# Target film height for VWSe4 (single layer): search over biaxial strain in its plane

The aim is to find the biaxial strain in its plane at which the film height of VWSe4 (single layer) reaches 3.18 Å, within 0.01 Å. This is determined by calculations with PBEsol in GPAW. Runs can be performed at 0, +1, +2 and +4 %, and at no other setting.

A first calculation at 0 % gives 3.27 Å. The first run used the extreme setting at one end of the available range, and its value was already too high. Only settings on one side of it could therefore bring the value down, and the next run used +1 %, which gave 3.24 Å.

The last step went in the right direction but not far enough. The next run, further on at +2 %, gives 3.22 Å. A straight line through the last two runs reaches the target at about +4.0 %. The nearest available setting is +4 %, which gives 3.18 Å. This lies within the tolerance of the target value, and the search ends here.